The aim is to find the biaxial strain in the (010) plane at which the strain normal to the plane of WMoN2 (Imm2) equals 0.816 % to within 0.100 %. Calculations were performed with PET-OMAD-S in UPET 0.3.1. Within this data set, the setting takes the values -1.6, -0.8, +0.8 and +1.6 % only.

At +1.6 %, the first calculation yields -1.244 %. The value obtained so far is too low, and a crystal that is stretched in a plane usually gets thinner across it. The search therefore moved to +0.8 %, where the result is -0.668 %. Drawing a straight line through the last two points places the target at about -1.26 %. The run at -1.6 %, the nearest available setting, gives 1.135 %. A linear estimate based on the last two runs gives about -1.18 %. Of the available settings, -0.8 % is closest. It yields 0.579 %. The target of 0.816 % lies between the results for the neighbouring settings -1.6 % and -0.8 %, but neither is within the tolerance. The closest is -0.8 %, with 0.579 %. Linear interpolation between the two results reaches the target at about -1.14 %.